Searching films that contain nitrogen for a given ionisation energy

The task is to pick, from 9 films that contain nitrogen, a crystal whose ionisation energy is 6.0 eV, within 0.1 eV. The ionisation energy is computed with RPBE in SIESTA 5.4.2, one candidate after another. Before these calculations, the structures had been relaxed with a different method, PBEsol.

The band gap values below come from earlier calculations, one for each candidate.

```
candidate      crystal structure   film  band gap (eV)
YScN2(010)                  C2/m  5.0 Å          0.240
Al2GaN3(100)              Cmc2_1  4.7 Å          1.947
GeSn2N4(010)              P2_1/m  8.3 Å          0.163
GaInN2(11-20)               P3m1  5.0 Å          0.739
ZnSiN2(11-20)               R-3m  7.1 Å          0.394
ScN(110)               rock salt  9.5 Å          0.426
Si3N4(0001)               P6_3/m  5.8 Å          2.295
AlN(110)             zinc blende  9.3 Å          2.766
Sn3N4(0001)               P6_3/m  6.9 Å          0.276
```

Among films that contain nitrogen, the earlier results show a trend: a larger band gap mostly comes with a higher ionisation energy. This tells us where to look.

1. The first candidate, ZnSiN2(11-20), gives 4.1 eV.
2. That is too low, so the next candidate should have a larger band gap: Al2GaN3(100), with 1.947 eV. It gives 5.3 eV.
3. Since the result is too low, I moved to a crystal with a larger band gap, namely Si3N4(0001) (2.295 eV), which gives 6.0 eV.

With this result the crystal counts as a match for 6.0 eV, and no further candidates need to be checked.